I now ask what pressure brings the lattice parameter b of Sr2HfSnO6 (C2/m) to 5.658 Å, allowing a tolerance of 0.008 Å. To find out, I carried out a series of PBE calculations in CP2K 2026.2. Calculations are available only at the following settings: 0, 4, 8 and 12 GPa.

At 0 GPa, the starting point, the result is 5.809 Å. It is known that pressure usually shortens the lattice parameters. With the current value too high, this points me towards 8 GPa, where the result is 5.704 Å. On a linear estimate from the last two runs, the target lies at about 11.5 GPa. The next run was therefore at 12 GPa, which is as close as the settings allow, and it gives 5.659 Å. The result falls within the tolerance, and three runs were enough to reach it.